# Finding the biaxial strain in the (001) plane that gives LiMg14BiO16 (P4/mmm) a chosen volume per atom

Using PBEsol in VASP, I searched for the biaxial strain in the (001) plane at which LiMg14BiO16 (P4/mmm) has a volume per atom of 10.21 Å³, with a tolerance of 0.03 Å³. It should be said that runs could only be carried out at -2, -1, 0, +1 and +2 %, and no intermediate settings were considered.

A first run was made at +1 %, and the result is 10.07 Å³. It is known that stretching a crystal usually gives it more volume. As the result up to this point was too low, this pointed towards +2 %, which gave 10.21 Å³. This lies close enough to the target of 10.21 Å³, and the search was therefore stopped after two runs.